Tuning the transverse strain of PbS (rock salt) by strain along [001] under uniaxial stress

This workflow looks for the strain along [001] under uniaxial stress that brings the transverse strain of PbS (rock salt) to -0.078 %, allowing a deviation of 0.010 %, and answers the question with PBEsol calculations in VASP. The available settings are -1.5, -0.75, +0.75 and +1.5 %, and runs at any other setting are not possible.

The first run, at -0.75 %, gives 0.072 %.

It is known that a crystal that is stretched in one direction usually shrinks across it. With the value so far too high, the workflow continues on the side this indicates and calculates +1.5 %, which yields -0.144 %.

Following a straight line through the previous two runs, the target should lie near +0.81 %. The nearest setting that can be used is +0.75 %, and it yields -0.072 %.

The value is close enough to the target, and the workflow ends the search at this point.